The aim is to find the biaxial strain in the (001) plane at which AlInCdO4 (Imma) has an in-plane stress of -4.291 GPa, within 0.400 GPa. Each run is a PET-OMat-S calculation in UPET. Calculations are limited to -2.4, -1.2, +1.2 and +2.4 %.

The first run, at +1.2 %, gives 1.741 GPa. The result so far is too high, and more stretching needs more tensile stress. This points to -1.2 %. Result: -1.966 GPa.

A linear estimate from the last two runs puts the target near -2.7 %. The next run is at -2.4 %, the closest setting available, and gives -4.017 GPa. That meets the target of -4.291 GPa. Search complete.

All runs described above are listed below in the order in which they were made.

| strain (%) | in-plane stress (GPa) |
|---|---|
| 1.2 | 1.741 |
| -1.2 | -1.966 |
| -2.4 | -4.017 |